**Effect of pressure on the density of K6Si2O7 (P2_1/c)**

We want the pressure at which K6Si2O7 (P2_1/c) has a density of 3.2 g/cm³, to within 0.1 g/cm³. The runs below use PBE in VASP. Keep in mind that the calculations are available at 0, 4, 8 and 16 GPa and at no other settings.

At 0 GPa, the result is 2.5 g/cm³. The current value is too low, and pressure raises the density. This points to 4 GPa as the next setting. The run gives 2.7 g/cm³. A linear estimate from the last two runs puts the target near 14.0 GPa. We run at 16 GPa, the closest available setting, and get 3.2 g/cm³. This falls inside the tolerance, so no further runs are needed. In total the search took three runs.